### Searching among crystals that contain yttrium for a target effective hole mass

Which of these 15 crystals that contain yttrium has an effective hole mass of 1.375 mₑ, within 0.060 mₑ? We calculate the effective hole mass with PBE in CP2K, one candidate at a time. The crystal structures were relaxed beforehand with a different method, r2SCAN.

From earlier calculations we already know the minimum direct gap of every candidate. These values are collected in the following table.

\begin{tabular}{lrr}
\hline
candidate & structure & minimum direct gap (eV) \\
\hline
La2YAl3O9 & P-3m1 & 3.4 \\
YScBN3 & Pm & 1.0 \\
Y3Al4N7 & C2/m & 1.8 \\
LaYH6O6 & P-6 & 3.9 \\
YNbO4 & P-4m2 & 2.1 \\
La2YTaO7 & Cmmm & 3.4 \\
LaYMgO4 & I4mm & 2.9 \\
Y3Ga4N7 & C2/m & 1.8 \\
Y2Mg3P4 & P-43m & 1.8 \\
LuYTa2O8 & C2 & 4.2 \\
Y2Mg3Sb4 & P-43m & 1.4 \\
YNbO4 & P2\_1/c & 2.2 \\
YScAlN3 & Pm & 0.6 \\
YTaO4 & P-4m2 & 2.9 \\
YHf2TaO8 & I-4 & 4.0 \\
\hline
\end{tabular}

For crystals that contain yttrium, earlier results give a useful rule: the minimum direct gap and the effective hole mass mostly rise together, so a larger minimum direct gap points to a larger effective hole mass. We let this guide the search.

We start with Y3Ga4N7. Its effective hole mass is 0.575 mₑ.

To bring the result up, we pick a crystal with a larger minimum direct gap, namely LaYMgO4 at 2.9 eV. The calculation gives 1.677 mₑ.

The result is above the target, so the next candidate should have a smaller minimum direct gap. We take YNbO4 (P2_1/c), whose minimum direct gap is 2.2 eV, and get 4.201 mₑ.

The result for YNbO4 (P2_1/c) moved away from the target, against the rule of thumb. So minimum direct gap is not all that counts, and we carry on with the search. To bring the result down, we pick a crystal with a smaller minimum direct gap, namely YNbO4 (P-4m2) at 2.1 eV. The calculation gives 1.366 mₑ.

This crystal meets the target of 1.375 mₑ within the tolerance, so it is the one we were looking for. The search took four runs.